Our aim is a band gap of 0.4 eV for SnSeS (P3m1), within 0.1 eV, by choosing the number of layers. We find the right setting through LDA calculations done with SIESTA 5.4.2. All structures had first been relaxed with r2SCAN+D3(BJ), and the calculations were then done on those structures. Keep in mind that runs are possible at 1, 2, 3 and 5 layers and at no other settings.

We start with 1 layer and obtain 0.9 eV. Too high at the first, end-of-range setting. That leaves settings on one side only. The next, 2 layers, gives 0.8 eV. Since the last step went the right way without going far enough, we take 5 layers, further along. It yields 0.4 eV. With this, the target of 0.4 eV is met within the tolerance, and we stop.